## WMoTe4 (Pmma): the strain along [001] under uniaxial stress required for a given density

It was to be found at which strain along [001] under uniaxial stress the density of WMoTe4 (Pmma) comes to 8.237 g/cm³, within 0.005 g/cm³. For this, calculations were run with rVV10 in the unnamed plane-wave code. The settings at which runs are possible are limited to -1, -0.5, 0, +0.5 and +1 %.

At 0 %, the first run gave 8.215 g/cm³. The run so far gave a value that is too low, and stretching a crystal usually lowers its density. This points towards -0.5 %, which was run next and gave 8.239 g/cm³. The tolerance is met by this value, so the search was concluded.